The question is which of 13 crystals that contain gallium has a longitudinal speed of sound of 3.29 km/s, within 0.10 km/s. The longitudinal speed of sound is calculated with SevenNet-0 in SevenNet 0.13.0, one candidate after the other.

For each candidate, the volume per atom is known from earlier calculations. The table shows these values.

\begin{tabular}{lr}
\hline
candidate & volume per atom (Å³) \\
\hline
GaIn3Sb4 (Pm-3m) & 27.945 \\
LiGa2Co (Heusler) & 12.735 \\
AlGaIn3P5 (C222\_1) & 23.976 \\
La2AlGaO6 (C2/m) & 11.655 \\
GaIn3Sb2P2 (R3m) & 29.616 \\
Ga4P3F3 (Cm) & 17.872 \\
GaInO3 (R3c) & 11.518 \\
Ga5InSb6 (R3) & 31.088 \\
Ga5Sb2As2P (R3m) & 25.421 \\
AlGa2SbAs2 (P3m1) & 25.538 \\
AlGa2As3 (C222\_1) & 23.697 \\
Al2Ga2SiO8 (C2/m) & 10.216 \\
LuGaO3 (Cm) & 16.898 \\
\hline
\end{tabular}

The search relies on a rule for crystals that contain gallium. From earlier results, those with a larger volume per atom mostly show a lower longitudinal speed of sound. First we calculate AlGaIn3P5. The longitudinal speed of sound is 4.97 km/s. This is too high. So a crystal with a larger volume per atom is next: Ga5InSb6, with 31.088 Å³. It gives 3.32 km/s. This is the crystal the search looked for.